Searching crystals of space group P-3m1 for a chosen minimum direct gap

Which of 9 crystals of space group P-3m1 has a minimum direct gap of 2.78 eV, within 0.09 eV? We calculated the minimum direct gap one candidate at a time with optB88-vdW in CP2K.

For each candidate the formation energy is already known from earlier calculations:

| candidate | formation energy (eV/atom) |
|---|---|
| Ge2Sb2Te5 | -0.120 |
| GaInSe2 | -0.534 |
| Y2Ge2Te5 | -0.837 |
| SrCa2As2 | -1.262 |
| Cs3BrCl2 | -2.229 |
| Hf2CN4 | -1.425 |
| CdGe2Cl6 | -1.137 |
| CdGe2Br6 | -1.005 |
| CdGe2I6 | -0.818 |

For crystals of space group P-3m1, earlier results show a smaller minimum direct gap mostly where the formation energy is higher, so this trend guides the search.

Starting with CdGe2I6, we obtain 2.17 eV. The value is below the target, and the next candidate therefore has a lower formation energy. For CdGe2Cl6, with -1.137 eV/atom, the result is 2.72 eV. That is close enough to the target, 2.78 eV, and the search ends with this crystal after two runs.